Selecting among crystals of two elements by maximum zone-centre phonon frequency without LO shift

Which of 15 crystals of two elements has a maximum zone-centre phonon frequency without LO shift of 740.10 cm⁻¹, within 30.00 cm⁻¹? To answer this, the maximum zone-centre phonon frequency without LO shift is calculated with PBE in the unnamed code for one candidate after another.

For each candidate, the mean nearest-neighbour distance has been calculated before. These values are collected in the table below.

| candidate | mean nearest-neighbour distance (Å) |
|---|---|
| NbMn (Cmmm) | 2.5829 |
| CaF2 (fluorite) | 2.3863 |
| AuSn (NiAs type) | 2.8723 |
| ZnAl (Pmma) | 2.7527 |
| TiO2 (I4_1/amd) | 1.9458 |
| SiO2 (C222_1) | 1.6204 |
| Al2Sn (Pnnm) | 2.7086 |
| Ta2O5 (C2/m) | 1.8837 |
| TiO2 (P2_1/c) | 1.9072 |
| GeC (wurtzite) | 1.9912 |
| Tl2Te5 (I4/m) | 2.9627 |
| TiGe (P6_3/mmc) | 2.5326 |
| BaI2 (Pnma) | 3.5431 |
| SiC (R-3m) | 1.7614 |
| Ge3P4 (P6_3/m) | 2.3661 |

Among crystals of two elements, a larger mean nearest-neighbour distance has mostly gone together with a lower maximum zone-centre phonon frequency without LO shift in earlier results, and the search uses this to choose the next candidate.

The search begins with TiGe. Its maximum zone-centre phonon frequency without LO shift is 315.29 cm⁻¹.

This is too low, so the next candidate has a smaller mean nearest-neighbour distance: Ta2O5, whose mean nearest-neighbour distance is 1.8837 Å. It gives 962.96 cm⁻¹.

A straight line through the last two results puts the target at a mean nearest-neighbour distance of about 2.1070 Å. Of the candidates left, GeC comes nearest, at 1.9912 Å, and it gives 733.55 cm⁻¹.

This crystal meets the requirement, and the search ends here.